Control of the pressure to set the density of K2SrH2Br2 (P4/mmm)

The target is a density of 3.3 g/cm³ ± 0.1 g/cm³ for K2SrH2Br2 (P4/mmm). The pressure is varied and each setting is evaluated with PBE+D3 in SIESTA. Calculations are available only at the following settings: 0, 2, 4 and 8 GPa.

Starting at 0 GPa, the calculation returns 2.4 g/cm³.

It is known that pressure raises the density. As the value so far is too low, the search moves to 2 GPa, which gives 2.7 g/cm³.

The change was in the right direction but insufficient. Continuing to 4 GPa gives 3.0 g/cm³.

Since the previous step was too small, the next setting is 8 GPa, with 3.3 g/cm³.

This agrees with the target within the tolerance. The search ends after four runs.